**Finding the biaxial strain in the (001) plane that gives ScInN2 (P-4m2) the wanted band gap**

Let's find which biaxial strain in the (001) plane brings the band gap of ScInN2 (P-4m2) to 1.19 eV, within 0.01 eV. The calculations use PBEsol in GPAW 26.7.0. Runs exist for -2, -1, 0, +1 and +2 %. Those are the only settings we can pick from.

Our first setting is 0 %, and it gives 1.25 eV. That's over the target, and a single run doesn't show the direction. So we try +2 %, and that gives 1.30 eV. Using a straight line through the two latest runs, we'd expect the target at about -2.4 %. We run the nearest setting, -2 %, and get 1.19 eV. This is close enough to the target of 1.19 eV, and we can stop.